This section finds the share of Al replaced by Sc at which the band gap of AlN (P4_2/mnm) comes to 5.26 eV, within 0.10 eV, using calculations with HSE06 in the unnamed plane-wave code. Calculations are available only at 0, 25, 50, 75 and 100 %.

The calculation at 100 %, the first in the series, gives 3.21 eV. The search began at the end of the range of settings, where the result came out too low. This leaves settings on one side only. With 75 % the calculation gives 3.50 eV. The value came closer but not close enough, so the search continues further, at 50 %. It gives 3.73 eV. That moved toward the target without reaching it. The next run goes further, to 25 %, and gives 4.36 eV. The last step went the right way but not far enough, so the next run is at 0 %, further on. It gives 5.22 eV. Since the value is now within the tolerance, no further runs are needed. The search took five runs in all.

All the runs described above are collected in the following table, in the order they were carried out.

```
share replaced (%)	band gap (eV)
100	3.21
75	3.50
50	3.73
25	4.36
0	5.22
```